### The density of crystals of four elements and the search for a target value

The question in this part is which of 9 crystals of four elements has a density of 8.227 g/cm³, within 0.200 g/cm³, where the density is calculated for one candidate at a time with PBEsol in VASP.

The table below lists the known mean atomic mass of all the candidates.

| candidate | structure | mean atomic mass (u) |
|---|---|---|
| Si2GeSnO8 | Cmmm | 31.29 |
| LaSc2GaO6 | R3 | 39.45 |
| NbVIr2O8 | Pmmm | 54.69 |
| Na6AgAuO2 | Fm-3m | 47.48 |
| FeCoNi3Pd3 | P-4m2 | 76.26 |
| AlGa3PN3 | Pm | 38.64 |
| AlGaInP3 | Pmm2 | 50.74 |
| ZrTi2WC4 | R-3m | 52.36 |
| AlIn2SbP2 | P-3m1 | 73.39 |

For crystals of four elements, earlier results indicate that a higher mean atomic mass usually goes together with a higher density. This helped in deciding which candidate to try.

1. The search begins with LaSc2GaO6, for which the calculation gives 5.501 g/cm³.
2. The result is too low, which points to a higher mean atomic mass. The next candidate is therefore NbVIr2O8, with a mean atomic mass of 54.69 u, and it gives 8.473 g/cm³.
3. Drawing a straight line through the last two results, the target would be reached at a mean atomic mass of about 53.43 u, so the nearest remaining candidate, ZrTi2WC4 (52.36 u), was calculated next and gives 8.157 g/cm³.

This is close enough to the target of 8.227 g/cm³, so this crystal is the one that was sought, found after three runs.